The strain along [001] under uniaxial stress at which the transverse strain of WB (Cmcm) reaches -0.198 %, within 0.040 %, is determined from r2SCAN calculations performed with VASP. The search was confined to the discrete settings -1.5, -0.75, +0.75 and +1.5 %.

An initial run at -0.75 % yields 0.217 %. The value obtained so far was too high. Since a crystal that is stretched in one direction usually shrinks across it, the search was moved to +1.5 %, where -0.428 % was obtained. From a straight line through the two most recent results, the target is expected at about +0.70 %. At +0.75 %, the nearest available setting, -0.220 % is obtained. This result is within the tolerance, so the search was concluded.